For SnAs (rock salt), the aim is to find the pressure at which the Fermi velocity becomes 16.213 ×10⁵ m/s, within 0.030 ×10⁵ m/s. This was done with SCAN, using GPAW. The relaxation of the structures was done separately, with PBEsol, before these calculations. Keep in mind that we can run it at 0, 1, 2, 3 and 4 GPa, and at no other setting.

The first setting tried was 0 GPa, and it gave 15.940 ×10⁵ m/s.

Next comes 1 GPa, with a result of 16.085 ×10⁵ m/s. The reason for this choice is that the first run, at an end of the available settings, gave a value that was too low, which leaves only one side open.

A linear estimate from the last two runs gives about 1.9 GPa. The next run was therefore at 2 GPa, the nearest available setting, with a result of 16.218 ×10⁵ m/s.

That meets the target within the tolerance, so there was no need to go further. In all, the search used three runs.